We determine the pressure at which the Fermi velocity of FeNi (CsCl type) reaches 2.784 ×10⁵ m/s, within 0.004 ×10⁵ m/s, using LAK calculations in VASP. Calculations are available only at 0, 2.5, 5 and 7.5 GPa.

We begin at 0 GPa, which gives 2.701 ×10⁵ m/s. At the extreme setting the first result was too low, which leaves settings on one side only. The next run, at 5 GPa, gave 2.757 ×10⁵ m/s. A straight line through the last two runs reaches the target at about 7.4 GPa. The nearest available setting, 7.5 GPa, gives 2.782 ×10⁵ m/s. With this, the search for 2.784 ×10⁵ m/s is complete after three runs.